## A crystal with a target transverse speed of sound among crystals that contain indium

To find which of 9 crystals that contain indium comes within 0.1 km/s of a transverse speed of sound of 1.4 km/s, I ran HSE06 in VASP 6.6.1 for one candidate at a time. Previous calculations provide the volume per atom for all candidates, as follows:

\begin{tabular}{lr}
\hline
candidate & volume per atom (Å³) \\
\hline
InCdPS (R3m) & 25.621 \\
GaInCdSiAs4 (I-4) & 24.678 \\
ScInS2 (R-3m) & 22.771 \\
Mg2InAgSe4 (I-42m) & 27.203 \\
In2CdSiAs4 (I-42m) & 26.124 \\
Ca2InAgSe4 (I-42m) & 31.925 \\
GaInP2 (P3m1) & 22.920 \\
CaMgInAgSe4 (I-4) & 29.427 \\
InP (wurtzite) & 25.649 \\
\hline
\end{tabular}

The choice of candidates rests on earlier results for crystals that contain indium: those with a larger volume per atom mostly have a lower transverse speed of sound.

First candidate: Mg2InAgSe4, giving 1.9 km/s.

The result is above the target, so I took CaMgInAgSe4, with a larger volume per atom of 29.427 Å³. It gives 1.6 km/s.

A straight line through the last two results puts the target at a volume per atom of about 30.910 Å³. Of those left, Ca2InAgSe4 comes nearest (31.925 Å³), and it gives 1.3 km/s.

So this crystal is the one that was wanted, and no further candidates need to be checked.